One candidate at a time, calculations with PET-OMat-S in UPET 0.3.1 determine the change in volume per atom until one of 9 yttrium-doped crystals gives 2.83 % within 0.30 %. Each candidate already has a calculated distance to the site's neighbours from earlier work, listed here:

| candidate | crystal structure | defect | mean distance to neighbours (Å) |
|---|---|---|---|
| LaB3O6 | C2/c | Y-doped, cell of 40 atoms | 2.57 |
| HfNbC2 | Pmmm | Y-doped, +0.8% biaxial strain in the (100) plane, cell of 32 atoms | 2.36 |
| HfIr3 | Cu3Au type | Y-doped, cell of 32 atoms | 2.86 |
| SrTiO3 | P4mm | Y-doped, cell of 30 atoms | 2.70 |
| LuMnCoSi2 | I-4m2 | Y-doped, cell of 25 atoms | 3.08 |
| Zr3HfO8 | P-42m | Y-doped, cell of 24 atoms | 2.27 |
| KCuH3 | I4/mcm | Y-doped, cell of 40 atoms | 2.43 |
| BaF2 | fluorite | Y-doped, cell of 24 atoms | 2.36 |
| Al2SiO5 | Pnma | Y-doped, cell of 32 atoms | 2.20 |

The search relies on a trend from earlier results for yttrium-doped crystals: where the distance to the site's neighbours is larger, the change in volume per atom is mostly smaller.

1. The search starts with Y-doped BaF2, whose change in volume per atom comes out at −4.16 %.
2. The value is too low, so Y-doped Al2SiO5, with a smaller distance to the site's neighbours of 2.20 Å, comes next and gives 6.50 %.
3. By a linear estimate, the target corresponds to a distance to the site's neighbours of about 2.26 Å. Of the candidates left, Y-doped Zr3HfO8 with 2.27 Å comes closest and returns 1.86 %.

After three runs, the search stops with no crystal found. The results and the guiding rule give the wanted crystal a distance to the site's neighbours between 2.20 Å and 2.27 Å, yet none of the untried candidates lies there. Y-doped Zr3HfO8 comes closest, with 1.86 %.